To find a crystal among 15 crystals of space group P6_3mc with a band gap of 0.919 eV (within 0.080 eV), candidates were calculated one after another at the WC level using GPAW.

From earlier calculations, the volume per atom is available for all candidates. These values are listed below.

\begin{tabular}{lr}
\hline
candidate & volume per atom (Å³) \\
\hline
LiMgSb & 23.7 \\
BeHgS2 & 19.3 \\
LiBeSb & 16.7 \\
KSnSb & 35.6 \\
MgHgS2 & 24.1 \\
LiZnSb & 19.8 \\
HgPbTe2 & 39.7 \\
CdHgS2 & 25.2 \\
KSnAs & 30.9 \\
ZnS & 19.2 \\
KHgSb & 38.7 \\
SiC & 10.4 \\
SnC & 15.9 \\
CdZnS2 & 21.8 \\
ZnHgS2 & 22.3 \\
\hline
\end{tabular}

Earlier results for crystals of space group P6_3mc show that those with a larger volume per atom mostly have a smaller band gap. This guides the choice among the candidates.

Calculated first, SiC has a band gap of 2.142 eV. The value lies above the target, and the next candidate, CdHgS2, has a larger volume per atom of 25.2 Å³. It yields 0.156 eV. On a linear estimate from the two most recent results, the target corresponds to a volume per atom near 19.5 Å³. The closest remaining candidate is BeHgS2, at 19.3 Å³. Its result is 0.751 eV. On a linear estimate, the target should be met at a volume per atom near 17.6 Å³. LiBeSb, with a volume per atom of 16.7 Å³, is the nearest of the remaining crystals and gives 0.825 eV. A linear estimate from the last two results places the target near a volume per atom of 13.4 Å³. The closest remaining candidate is SnC, with 15.9 Å³. It gives 0.853 eV. Since this lies within the tolerance, this crystal is the one that was looked for, and five runs were needed in all.